What we set out to find was the biaxial strain in the (0001) plane that brought the mean nearest-neighbour distance of In2CS (P3m1) to 2.2615 Å within 0.0010 Å, using PBEsol+D3(BJ) calculations in the unnamed code. Only the settings -1, 0, +1 and +2 % are admissible for the calculations.

We opened with a run at 0 %. It returned 2.2532 Å. At this point the value was too low. We knew that stretching a crystal usually moves its atoms apart, so we moved to +2 %, which gave 2.2705 Å. Joining the last two results with a straight line pointed to about +1.0 % for the target. The run at +1 %, the nearest available setting, gave 2.2619 Å. That was within the tolerance, so we stopped there.